Strain along [100] under uniaxial stress as a means to set the volume per atom of ZnHgI4 (P-4m2)

For ZnHgI4 (P-4m2), the volume per atom is to reach 37.66 Å³, within 0.02 Å³. The strain along [100] under uniaxial stress needed for this is found with r2SCAN+rVV10 calculations in the unnamed plane-wave code. The calculations cover only the settings -2.4, -1.6, -0.8 and 0 %.

The search starts at 0 %. This gives 37.92 Å³. The next run uses -1.6 % and gives 37.65 Å³. This choice follows from the last result, which was too high, and from the fact that stretching a crystal usually gives it more volume. This lies close enough to the target of 37.66 Å³. The search stops after two runs.